We searched for the biaxial strain in the (110) plane that brings the minimum direct gap of BeTe (zinc blende) to 3.419 eV within 0.030 eV, using PBE+D4 in VASP 6.6.1. The possible settings are 0, +1.2, +2.4 and +3.6 %, and no others.

First result: 3.593 eV, at 0 %.

Since the first run was already at an end of the range and came out too high, all remaining settings lie on one side. +1.2 % is next and gives 3.433 eV. This lies close enough to the target of 3.419 eV, and the search is complete after two runs.